For ScGa2InO6 (R3), we search for the pressure that gives a minimum direct gap of 5.437 eV, within 0.020 eV, using mBJ as implemented in VASP. A relaxation with PBEsol provides the crystal structures used here. We compute this quantity only at 0, 3, 6 and 12 GPa.

Starting at 0 GPa, we obtain a value of 4.975 eV. Because the first run sits at an extreme setting and its value falls short of the target, every remaining candidate lies on one side. The next run uses 3 GPa and yields 5.108 eV. A straight line through the last two runs reaches the target at about 10.4 GPa. The nearest available setting, 12 GPa, gives 5.427 eV. The result meets the tolerance, and no further runs are needed.